### Setting the strain normal to the plane of SnPb2O4 (P4_2/mbc) through the biaxial strain in the (100) plane

The aim is to find the biaxial strain in the (100) plane at which SnPb2O4 (P4_2/mbc) has a strain normal to the plane of -2.812 %, to within 0.400 %. Calculations use CHGNet 0.3.0 in the chgnet package. The available settings are -2.4, -1.2, +1.2 and +2.4 %. No other settings can be run.

The first run, at -2.4 %, gives 4.615 %. The current result is too high. It is known that a crystal that is stretched in a plane usually gets thinner across it. This points to -1.2 %, which gives 2.747 %. From a straight line through the last two points, the target lies at about +2.4 %. The run at +2.4 % gives -3.032 %. This value is within the tolerance of the target. The search took three runs in total.

Runs, in the order they were made:

```json
[
  {"strain (%)": -2.4, "normal strain (%)": 4.615},
  {"strain (%)": -1.2, "normal strain (%)": 2.747},
  {"strain (%)": 2.4, "normal strain (%)": -3.032}
]
```